**CaCrO4 (I4_1/amd): biaxial strain in the (001) plane required for a given band gap**

The question was at which biaxial strain in the (001) plane the band gap of CaCrO4 (I4_1/amd) would be 2.91 eV, with a tolerance of 0.01 eV. It was answered by runs with mBJ in VASP. Before these calculations, all structures had been relaxed using PBE. Only the settings -1.5, -0.75, 0, +0.75 and +1.5 % were open to calculation.

The first run, at 0 %, gave 2.93 eV. Because the value was too high and the direction of change was not yet known, +1.5 % was tried next, with a result of 2.98 eV. The straight line through the two most recent results crossed the target near -0.60 %. At -0.75 %, the nearest available setting, the result was 2.91 eV. This lay within the tolerance, and no further settings were tried.

A record of all runs, kept in the order in which they were made, follows.

| strain (%) | band gap (eV) |
|---|---|
| 0 | 2.93 |
| 1.5 | 2.98 |
| -0.75 | 2.91 |